Searching crystals that contain nickel for a wanted Sommerfeld coefficient

The task: find, among 14 crystals that contain nickel, one with a Sommerfeld coefficient of 0.833 mJ/(K²·mol of atoms), to within 0.070 mJ/(K²·mol of atoms). Each candidate is calculated separately with PBEsol+DMFT in w2dynamics. These calculations start from structures relaxed with r2SCAN. The calculations assume a paramagnet at 600 K. Here is the quasiparticle mass enhancement for each candidate, taken from earlier calculations.

```
candidate	mass enhancement
TiNiSi4 (R-3m)	1.13
Ni2Pt2W (C2/m)	1.24
Al5Ni (I4/mcm)	1.03
Al7Ni5Pt2 (P2/m)	1.12
HfVNi4 (Pmmn)	1.32
NiC (Cmcm)	1.40
NiIrSi2 (Pmc2_1)	1.06
Sr2NiCuSb2 (P-6m2)	1.78
Ga4NiIr3 (Im-3m)	1.08
Ca2Ni2O5 (P4/mmm)	2.92
NiGe (P6/mmm)	1.18
ZrInNi4 (F-43m)	1.42
In4NiPd (P4/mmm)	1.09
Ni3Cu3Sn2 (Pm)	1.27
```

Among crystals that contain nickel, earlier results link quasiparticle mass enhancement and Sommerfeld coefficient: those with a larger quasiparticle mass enhancement mostly have a larger Sommerfeld coefficient. This helps us pick.

First candidate: NiC. Result: 1.605 mJ/(K²·mol of atoms). Too high. We move to a smaller quasiparticle mass enhancement and pick NiIrSi2, whose quasiparticle mass enhancement is 1.06. This gives 0.790 mJ/(K²·mol of atoms). The result is within the tolerance of the target. We have found the crystal.